In this example we search for a value of the pressure. At that value, the band gap of Al2GaInN4 (I-4) should be 2.291 eV, give or take 0.020 eV. We use LDA in ABINIT for every run. Keep in mind how the structures were prepared. They were relaxed earlier with PBEsol. Only the following settings can be chosen for a run: 0, 2.5, 5, 7.5 and 10 GPa.

We begin at 0 GPa. The first run gives 2.132 eV. A result that is too low at the outermost setting leaves only one direction open. The subsequent run therefore used 2.5 GPa, for which the value was 2.212 eV. Draw a straight line through the last two runs. It reaches the target at about 5.0 GPa. The nearest available setting is 5 GPa, which gives 2.289 eV. The result is close enough to the target of 2.291 eV. We can stop the search now.